The task is to find the biaxial strain in the (11-20) plane giving InCuO2 (P6_3/mmc) an in-plane stress of 3.09 GPa, to within 0.40 GPa. Runs are done with PET-MAD-S 1.6+D3(BJ) in UPET. The available settings are limited to -1.6, -0.8, +0.8 and +1.6 %.

Run 1 at +1.6 % gives 4.26 GPa.

So far the result is too high, and more stretching needs more tensile stress. The search therefore moves to +0.8 %, giving 2.16 GPa.

The target of 3.09 GPa lies between the results for +0.8 % and +1.6 %, which are neighbouring settings, but neither result is within tolerance. The closest is +0.8 %, with 2.16 GPa. A straight line between the two results reaches the target at about +1.15 %.